For 12 crystals of three elements, the question is which one has a band gap of 0.81 eV within 0.09 eV. Runs use AM05 with SIESTA, one crystal at a time. Before these calculations, all structures had been relaxed with PBEsol. Known values of mean atomic mass for all candidates:

```
candidate  structure  mean atomic mass (u)
GaAl3N4        I-42m                 25.84
NbVN2         P4/mmm                 42.97
CaHfN2      I4_1/amd                 61.65
InAuS3            Cc                 81.59
HfSnO4          Pmmn                 60.20
AlGaMo6         Pm-3                 84.05
TiMnO3           R-3                 30.16
HfTiO4          Pmmn                 48.39
FeNi2Pt         Pmm2                 92.08
ScZnAu          Cmcm                102.44
LaAlSe3         R-3c                 80.56
K2Pd3Se4        Fddd                 79.26
```

Among crystals of three elements, a higher mean atomic mass has mostly gone with a smaller band gap in earlier results. The choice of the next candidate relies on this, within crystals of three elements only.

1. Starting with HfTiO4, the calculated band gap is 2.26 eV.
2. Above target, so a higher mean atomic mass is needed. LaAlSe3, at 80.56 u, gives 0.70 eV.
3. A linear estimate through the last two points gives a mean atomic mass of about 78.29 u, so K2Pd3Se4, at 79.26 u, is next. It yields 0.76 eV.

This crystal is the one sought, and the search ends after three runs.